Which of 12 crystals of space group R3m has an effective electron mass of 0.04 mₑ (tolerance 0.01 mₑ)? Candidates are evaluated sequentially with PBEsol+D3(BJ) in GPAW. The band gap of the candidates, known from previous calculations, is listed below.

```
candidate  band gap (eV)
Mg2PI              1.113
AlTlAsP            0.335
MgZnO2             1.650
ZnHgS2             0.443
ZnAlAsSe           1.450
GaInS2             0.968
Al2SbAs            0.566
AlHgAsSe           0.360
BeHgS2             0.850
ZnSiN2             0.784
MgHgS2             0.814
B12AsP             2.493
```

The selection is guided by earlier results for crystals of space group R3m: in these, band gap and effective electron mass mostly increase together.

For MgHgS2, the first candidate, the calculated effective electron mass is 0.11 mₑ. The next candidate, AlTlAsP, has a smaller band gap of 0.335 eV, chosen because the last result was too high. Its result is 0.04 mₑ. As this result lies within tolerance of the target value, this crystal is the one sought.